## Biaxial strain in the (0001) plane required for a given density in WN (wurtzite)

Calculations with r2SCAN in GPAW locate the biaxial strain in the (0001) plane that brings the density of WN (wurtzite) to 13.539 g/cm³, within 0.030 g/cm³. The computed data cover only the settings 0, +1, +2 and +3 %.

The first run, at 0 %, gives 14.070 g/cm³.

The value so far is too high. Since stretching a crystal usually lowers its density, the next run uses +2 %, which gives 13.723 g/cm³.

A linear estimate places the target at about +3.1 %. The run at the nearest setting, +3 %, yields 13.559 g/cm³.

This meets the target within the tolerance and concludes the search.